Runs with PBEsol in Quantum ESPRESSO determine at which biaxial strain in the (100) plane the volume per atom of CoAgSi2 (Pmc2_1) equals 13.72 Å³, within 0.01 Å³. The available runs cover -3, -2, -1 and 0 % and no other settings.

A first run at −3 % returns 13.50 Å³. The value so far is too low. Since stretching a crystal usually gives it more volume, the search moves to −2 %, which gives 13.57 Å³.

A straight line through the two latest results meets the target near +0.1 %, so the next run uses 0 % and returns 13.72 Å³. With the result inside the tolerance around the target of 13.72 Å³, the search finishes after three runs.